**Finding the pressure at which VNi3 (I4/mmm) reaches a target lattice parameter a**

We want to know at which pressure the lattice parameter a of VNi3 (I4/mmm) comes to 3.453 Å, allowing 0.001 Å either way. PBEsol calculations in VASP 6.6.1 will tell us. The available runs cover 0, 1.5, 3, 4.5 and 6 GPa, and no other settings.

The calculation at 1.5 GPa comes out at 3.473 Å.

So far the value is too high. Since pressure usually shortens the lattice parameters, the next run uses 3 GPa, which gives 3.466 Å.

Drawing a straight line through the last two results, we expect the target at about 5.8 GPa. We run at the closest available setting, 6 GPa, and get 3.453 Å.

That meets the target of 3.453 Å within the tolerance, and the search ends.